The task in this entry is to find, among 9 crystals that contain tin, one whose minimum direct gap is 0.74 eV within 0.09 eV. Each candidate is calculated separately with LDA in GPAW 26.7.0. The structures used here had been relaxed beforehand with PBEsol, not with the method of the calculations themselves. Known beforehand is the mean atomic mass of each candidate. It is listed here.

| candidate | structure | mean atomic mass (u) |
|---|---|---|
| GeSnO4 | P2_1/c | 43 |
| SnO2 | I4_1/amd | 50 |
| MgSnO3 | R32 | 38 |
| ZrHfSn2O8 | I-4 | 53 |
| HfSnS3 | Pnma | 79 |
| Sn2CO6 | C222 | 38 |
| Tl2SnSe3 | P-1 | 127 |
| SnSiO4 | P2_1/c | 35 |
| Si3SnO8 | Cmmm | 28 |

In earlier results for crystals that contain tin, crystals with a higher mean atomic mass mostly had a smaller minimum direct gap. I rely on this when picking the next candidate.

A first calculation, for SnO2, gives a minimum direct gap of 1.83 eV.

The value exceeds the target. Next comes HfSnS3, with a higher mean atomic mass of 79 u, and it gives 0.79 eV.

This is the crystal I was looking for.